Goal: a bulk modulus of 111 GPa, within 5 GPa, among 16 crystals that contain magnesium. Candidates are calculated singly with PBEsol in the unnamed code. Before the search, the formation energy of each candidate is known from previous calculations, as listed below.

```
candidate	structure	formation energy (eV/atom)
MgZn3TeS3	P3m1	-0.8156
MgCd4Te3Se2	R3m	-0.5388
Mg3ZnGe2O8	R-3m	-2.1938
MgZrTa2O8	P2	-3.0651
Mg2SiGeP4	I-4	-0.3586
MgHg2S3	Imm2	-0.6009
MgTiO3	C2/m	-2.9790
MgGa2Te4	I-4	-0.4374
MgZn4S3O2	Imm2	-1.1876
MgZn2CdO4	Amm2	-1.6046
MgSiSbAs	I2_12_12_1	-0.1327
MgHgS2	Cm	-0.8057
Mg2CdHgTe4	P3m1	-0.5376
CaMgO4	P2_1/c	-1.8598
MgIn4HgS8	F-43m	-0.6922
MgZnHgTe3	P3m1	-0.4326
```

The choice of candidate rests on a trend from earlier results for crystals that contain magnesium. Those with a higher formation energy mostly show a lower bulk modulus.

For the first candidate, Mg2CdHgTe4, the result is 39 GPa.

The value falls short of the target. A crystal with a lower formation energy is next, CaMgO4 with -1.8598 eV/atom, and it gives 113 GPa.

That meets the tolerance. The search ends here after two runs.